**The Poisson's ratio of Au2P3 (C2/m) as a function of share of P replaced by As: locating a target value**

The question is at which share of P replaced by As the Poisson's ratio of Au2P3 (C2/m) reaches 0.339, within 0.001. We answer it with PET-OMat-S calculations in UPET. In this protocol, the allowed settings are fixed to 16.7, 66.7, 83.3 and 100 %. Intermediate settings cannot be run.

Run 1 is made at 100 %. Result: 0.369. Because the opening run was made at an extreme setting and already gave a value that is too high, the search can only move in one direction. We continue with 83.3 %, which yields 0.357. A straight line through the last two runs reaches the target at about 58 %. The nearest available setting is 66.7 %, which gives 0.350. Drawing a straight line through the last two results, we expect the target near 41 %. The closest setting we can use is 16.7 %. It gives 0.339. The result is within the tolerance, which completes the search. In total we made four runs.

The table that follows records each run in turn, in the order of execution.

```
share replaced (%),Poisson's ratio
100,0.369
83.3,0.357
66.7,0.350
16.7,0.339
```